Controlling the effective hole mass of SeCO (R3m) with the pressure

Our aim is an effective hole mass of 1.687 mₑ for SeCO (R3m), within 0.060 mₑ, by choosing the pressure. We find the right setting through HISS calculations done with the unnamed plane-wave code. Before these calculations, the structures were relaxed with a different method, HSE06+D3. Calculations can be run only at the settings 0, 1, 2 and 4 GPa.

A first run at 0 GPa gives a value of 2.562 mₑ. Too high at the first, end-of-range setting. That leaves settings on one side only. The next, 2 GPa, gives 1.685 mₑ. This value is close enough to the target, so the search is finished.